Adjusting share of Sb replaced by As to reach a target mean nearest-neighbour distance for Al4BSb5 (Imm2)

Using SevenNet 0.13.0 with SevenNet-0, we determined which share of Sb replaced by As brings the mean nearest-neighbour distance of Al4BSb5 (Imm2) to 2.3365 Å, allowing a deviation of 0.0030 Å. Runs are available at 0, 40, 60, 80 and 100 % and at no other settings.

The first run, at 100 %, gives 2.3310 Å. Since the first run was made at an extreme setting and the value obtained was too low, the remaining settings all lie on one side. Of these, 80 % is the next, and it gives 2.3374 Å. This lies within the tolerance, and the search ends here. Exactly 2.3365 Å would be expected near 82.8 %, as estimated by interpolation between the runs.